Locating a target density among crystals of space group P-3m1

Which of 11 crystals of space group P-3m1 reaches a density of 5.600 g/cm³, within 0.200 g/cm³? Each candidate is calculated in turn with PW91 in Quantum ESPRESSO 7.5.

The candidates and their known mean atomic mass are these:

| candidate | mean atomic mass (u) |
|---|---|
| NbMoN2 | 54 |
| RuOs | 146 |
| HfNb2N3 | 68 |
| ZrNb2N3 | 53 |
| HfTi2CN2 | 52 |
| TiNb2MoN4 | 48 |
| Al2Ru3Si | 64 |
| TiNb2N3 | 46 |
| Y2O3 | 45 |
| La2O3 | 65 |
| SrAl2Si2 | 40 |

The choice is guided by earlier results for crystals of space group P-3m1, in which the density is mostly higher where the mean atomic mass is higher.

1. First, ZrNb2N3 is calculated, giving 7.877 g/cm³.
2. Since the result lies above the target, the next candidate should have a lower mean atomic mass. The choice is SrAl2Si2 (40 u), giving 2.886 g/cm³.
3. This result is too low, so a crystal with a higher mean atomic mass is taken next: HfTi2CN2, with a mean atomic mass of 52 u. It gives 8.199 g/cm³.
4. A straight line through the last two results puts the target at a mean atomic mass of about 46 u. Of the crystals left, TiNb2N3 comes nearest, at 46 u, and gives 7.336 g/cm³.
5. Too high. Moving to a lower mean atomic mass, the next candidate is Y2O3 (45 u), which gives 5.478 g/cm³.

This crystal matches the target, and the search ends here.